**Target minimum direct gap: candidates from crystals that contain hydrogen**

Aim: find among 10 crystals that contain hydrogen one whose minimum direct gap is 5.36 eV, within 0.20 eV. Candidates are run one by one with HSE06@PBE in GPAW. The crystal structures had been relaxed beforehand with PBE. The mean atomic mass of every candidate is already known and is listed below.

```
candidate,structure,mean atomic mass (u)
TaNbH2O6,R-3,37
MgH2SeO5,C2/c,21
Na4H3F,P4/mmm,14
CsPH2O4,P2_1/m,29
NaZnHCl2,Pmmm,32
CsPH2O4,P2_1,29
LiAgH2,Pmn2_1,29
Ag3HBr2,P-3m1,81
BaHCl,P4/nmm,58
LiTaNbHO6,R3,38
```

Earlier results for crystals that contain hydrogen show that those with a higher mean atomic mass mostly have a smaller minimum direct gap, which guides the choice here.

A first run on Ag3HBr2 returns a minimum direct gap of 1.55 eV. Below target, hence a candidate with a lower mean atomic mass: TaNbH2O6, with 37 u, giving 4.48 eV. On a straight line through the last two results, the target would lie at a mean atomic mass of roughly 24 u. Among the remaining candidates MgH2SeO5 comes closest, with 21 u. It gives 5.43 eV. This crystal meets the target of 5.36 eV, so no further candidates need checking.